Calculations with PBE+D3(BJ) in VASP 6.6.1 determine which biaxial strain in the (0001) plane brings the maximum zone-centre phonon frequency without LO shift of VS2 (CdI2 type) to 404.8 cm⁻¹, within 2.0 cm⁻¹. The available settings are restricted to 0, +1.2, +2.4 and +3.6 %.

A first calculation at 0 % gives 450.1 cm⁻¹. The first run used the outermost setting and gave a value that is too high. Only settings on one side remain, so the next run uses +1.2 %. It gives 437.6 cm⁻¹. Fitting a straight line to the last two results puts the target near +4.3 %. The run is made at +3.6 %, the nearest available setting, and gives 403.9 cm⁻¹. The result matches 404.8 cm⁻¹ within the tolerance. The search ends here.